### Finding a suitable maximum gap near the Fermi level among arsenic-doped crystals

This example shows how to search 12 arsenic-doped crystals for a maximum gap near the Fermi level of 0.5 eV, to within 0.1 eV, by calculating the maximum gap near the Fermi level of one candidate at a time with HSE06 in the unnamed code.

Before we begin, it helps to look at the change in volume per atom of each candidate, known from earlier calculations.

| candidate | crystal structure | defect | change in volume (%) |
|---|---|---|---|
| ZnCu2GeSe4 | I-42m | As-doped, cell of 32 atoms | -0.178 |
| Mg2Zn2HgSe5 | I-4m2 | As-doped, cell of 50 atoms | 0.302 |
| BiVO4 | I4_1/a | As-doped, cell of 24 atoms | 3.509 |
| AlSiP3 | Pnma | As-doped, cell of 40 atoms | 0.472 |
| ZnGaNO | Pca2_1 | As-doped, cell of 32 atoms | 4.728 |
| Mg2GaCuSe4 | I-42m | As-doped, cell of 40 atoms | 0.238 |
| ZnAg2SiO4 | Pc | As-doped, cell of 32 atoms | 3.692 |
| KZn2BBr2O3 | R32 | As-doped, cell of 36 atoms | 0.542 |
| TiZnO3 | R3c | As-doped, cell of 40 atoms | 5.726 |
| BaScCuSe3 | Cmcm | As-doped, cell of 36 atoms | -0.029 |
| ZnCd6Se3S4 | R3m | As-doped, cell of 42 atoms | 0.579 |
| Sr5TeSe4 | I4/m | As-doped, cell of 40 atoms | 0.318 |

For arsenic-doped crystals, earlier results suggest that the maximum gap near the Fermi level is mostly larger where the change in volume per atom is larger. This is our guide in choosing the next candidate.

We begin with As-doped AlSiP3, which gives a maximum gap near the Fermi level of 0.8 eV.

Too high. Following the rule of thumb, we move to a smaller change in volume per atom and try As-doped ZnCu2GeSe4 (-0.178 %), which gives 0.5 eV.

This is close enough, so this crystal is our answer after two runs.